The target is a mean nearest-neighbour distance of 2.1185 Å for ZrHfTi2Mo2N6 (Pm), to within 0.0010 Å. The setting varied is biaxial strain in the (001) plane, and each run uses PBE in VASP. Calculations are available only at the following settings: -2, -1, 0, +1 and +2 %.

Starting at +2 % yields 2.1296 Å. The value so far is too high. Since stretching a crystal usually moves its atoms apart, the next setting is +1 %, on the side this points to. It gives 2.1238 Å.

A straight line through the last two runs reaches the target at about +0.1 %. The nearest available setting is 0 %, which gives 2.1183 Å. 0 % is the answer: it gives 2.1183 Å, close enough to 2.1185 Å, after three runs.

Listed in order of execution, the runs are as follows.

| strain (%) | mean nearest-neighbour distance (Å) |
|---|---|
| 2 | 2.1296 |
| 1 | 2.1238 |
| 0 | 2.1183 |